# Searching films with (10-10) faces for a target net spin moment per atom

The aim was to find, among 11 films with (10-10) faces, a crystal with a net spin moment per atom of 1.672 μB within 0.070 μB. Calculations used PBE in VASP 6.6.1, one candidate after another. The table below lists the mean nearest-neighbour distance of each candidate from earlier calculations.

| candidate | crystal structure | film | mean nearest-neighbour distance (Å) |
|---|---|---|---|
| Co2Rh(10-10) | CdI2 type | 9.0 Å | 2.445 |
| FePd(10-10) | R-3m | 5.5 Å | 2.533 |
| FeNi(10-10) | R-3m | 5.8 Å | 2.449 |
| Co(10-10) | hcp | 6.5 Å | 2.431 |
| Ti2Nb4C3(10-10) | – | 8 Å, Ti at the surface | 2.134 |
| CrSe(10-10) | NiAs type | 6.5 Å | 2.618 |
| CrTe(10-10) | NiAs type | 14.3 Å | 2.837 |
| Hf2CrN3(10-10) | P-3m1 | 11.0 Å | 2.075 |
| Al2Co(10-10) | P-3m1 | 7.1 Å | 2.531 |
| FeTe(10-10) | NiAs type | 7.1 Å | 2.543 |
| FeCo4(10-10) | – | 11 Å, Fe at the surface | 2.460 |

For films with (10-10) faces, earlier results show that the net spin moment per atom is mostly larger where the mean nearest-neighbour distance is larger. The search made use of this.

The first calculation, for Al2Co(10-10), gives 0.473 μB. The value is too low. The next candidate, CrTe(10-10), has a larger mean nearest-neighbour distance of 2.837 Å and gives 1.966 μB. The value is too high. The next candidate, CrSe(10-10), has a smaller mean nearest-neighbour distance of 2.618 Å and gives 1.990 μB. For CrSe(10-10), the value went the wrong way. The mean nearest-neighbour distance alone does not decide the result. To lower the result, we chose FePd(10-10), whose mean nearest-neighbour distance is smaller (2.533 Å). This gives 1.665 μB. It is therefore the crystal we were looking for. The search took four runs.